This search looks for the number of layers at which the minimum direct gap of MoTe2 (P6_3/mmc) comes to 1.160 eV, to within 0.004 eV. LDA calculations, run in CP2K. The grid of settings is fixed at 1, 2, 3 and 4 layers, so every run has to use one of these.

The first calculation, at 2 layers, returns 1.108 eV. Below target. One run does not show which way to go, so 3 layers is tried next: 1.086 eV. Wrong direction. Switching to 1 layer gives 1.161 eV. This result is close enough to 1.160 eV, and the search ends.